Target: band gap of 1.53 eV, within 0.05 eV, among 14 films that contain gallium. Method PBE, program unnamed, one candidate per run.

The table below lists the mean nearest-neighbour distance for each candidate, as obtained in earlier calculations.

| candidate | crystal structure | film | mean nearest-neighbour distance (Å) |
|---|---|---|---|
| AlGaInAs3(010) | Imm2 | 6.2 Å | 2.520 |
| AlGaTeO6(100) | P-42_1m | 6.9 Å | 1.887 |
| AlGaB2N4(010) | – | 10 Å, Ga at the surface | 1.664 |
| GaInAsN(11-20) | R3m | 3.7 Å | 2.111 |
| SrZrGa2Ag2(100) | Imm2 | 8.6 Å | 2.739 |
| Al2GaNi3(11-20) | – | 8 Å, Ga at the surface | 2.459 |
| AlGaInBSb4(010) | Cm | 4.3 Å | 2.455 |
| Mn3Ga2Fe3(111) | – | 8 Å, Mn at the surface | 2.574 |
| GaIn2Sb2As(010) | Cm | 9.0 Å | 2.619 |
| Al2Ga2Sb3As(11-20) | R3m | 4.3 Å | 2.565 |
| Ga6Sb2AsP3(100) | C2 | 18.4 Å | 2.447 |
| AlGaIn2P4(010) | Cm | 6.1 Å | 2.415 |
| Ga2S3(11-20) | R-3c | 12.4 Å | 2.292 |
| Al3Ga2(010) | C2/m | 10.3 Å | 2.801 |

Among films that contain gallium, earlier results indicate that a larger mean nearest-neighbour distance mostly goes with a smaller band gap. The choice of candidates was guided by this.

The first candidate is Mn3Ga2Fe3(111). Its band gap comes out as 0.00 eV.

Below target, hence a candidate with a smaller mean nearest-neighbour distance: AlGaB2N4(010) (mean nearest-neighbour distance 1.664 Å) gives 1.56 eV.

With this result the search ends, since this crystal is the one being looked for.